Which of the crystals of three elements has the wanted effective electron mass

This search goes through 10 crystals of three elements to find one with an effective electron mass of 0.560 mₑ within 0.060 mₑ. Candidates are calculated one by one using r2SCAN in VASP. The table below lists the band gap of each candidate, taken from earlier calculations.

```
candidate         structure  band gap (eV)
YTaO4                  P2/c           4.53
SiGeO4                 P321           4.57
Na3TaO8               I-42m           3.40
AlGaO3                 R-3c           3.74
K2PdBr4              P4/mmm           1.40
K2NaSb               P6_3mc           0.75
RbPbBr3    cubic perovskite           2.02
GaInP2                 Amm2           1.44
Si4Ge5Sn               Imm2           0.46
Cs3AuTe            P6_3/mmc           2.29
```

Earlier results for crystals of three elements show that those with a larger band gap mostly have a larger effective electron mass. We use this to guide the choice.

We start with GaInP2, which gives 0.102 mₑ. To bring the result up, we choose Cs3AuTe, whose band gap of 2.29 eV is larger. Its result is 0.590 mₑ. Its value is close enough to 0.560 mₑ, which makes it the crystal we wanted. The search took two runs.